Question: which pressure gives AlMoB (Cmcm) a mean nearest-neighbour distance of 2.1343 Å, within 0.0020 Å? It is answered by runs with r2SCAN in VASP. At settings other than 0, 5, 10 and 15 GPa, no runs are possible.

Starting at 0 GPa, the result is 2.1565 Å.

Here the value is too high. It is known that pressure usually brings the atoms closer together, so 10 GPa is chosen next. The run gives 2.1349 Å. The search therefore ends here, after two runs, with a result close enough to 2.1343 Å.